### The lattice parameter b of NaInS2 (R-3m) as a function of share of S replaced by Se

At which share of S replaced by Se does NaInS2 (R-3m) have a lattice parameter b of 3.80 Å, within 0.01 Å? Calculations with PET-OMAD-S in UPET 0.3.1 provide the answer. The calculations can only be run at the following settings: 0, 25, 75 and 100 %.

Our first run is at 25 %. It gives 3.84 Å. That is too high, and a single run does not show which way to move, so a second run follows at 75 %. It gives 3.93 Å. A straight line through the last two runs reaches the target at about 3 %. The nearest setting available is 0 %, which gives 3.80 Å. This result is close enough to the target of 3.80 Å, and the search stops after three runs.